### How the biaxial strain in the (001) plane changes the in-plane stress of Co3NiSi8 (C2/m)

We want the in-plane stress of Co3NiSi8 (C2/m) to equal 2.422 GPa, within 0.200 GPa. The setting we vary is the biaxial strain in the (001) plane. Each run is a PBE calculation in CP2K. Keep in mind that only a few settings are available. They are -1, -0.5, +0.5 and +1 %.

The first run is at +0.5 %. It gives 1.197 GPa.

The current value is too low. Here the physics helps, since more stretching needs more tensile stress. The next setting is therefore +1 %. It gives 2.377 GPa.

That is what we wanted. The target of 2.422 GPa is reached within the tolerance, and the search ends after two runs.